The question addressed here is what pressure gives Ge8Te3Se2S3 (C2/m) a volume per atom of 20.917 Å³, within 0.100 Å³. It is answered by a sequence of r2SCAN calculations in VASP 6.6.1. Calculations are available only at the following settings: 0, 1.5, 3, 4.5 and 6 GPa.

At 0 GPa, the initial calculation yields 23.672 Å³. So far the result is too high. It is known that pressure lowers the volume per atom. The search therefore moves to 1.5 GPa, which yields 22.589 Å³. A linear estimate based on the last two results places the target near 3.8 GPa. The closest setting that can be used is 4.5 GPa, and it yields 21.306 Å³. From the last two runs, a linear estimate puts the target at about 5.4 GPa. Of the settings available, 6 GPa lies closest, and there the result is 20.898 Å³. The target is thus met at 6 GPa, with a value of 20.898 Å³. The search took four runs.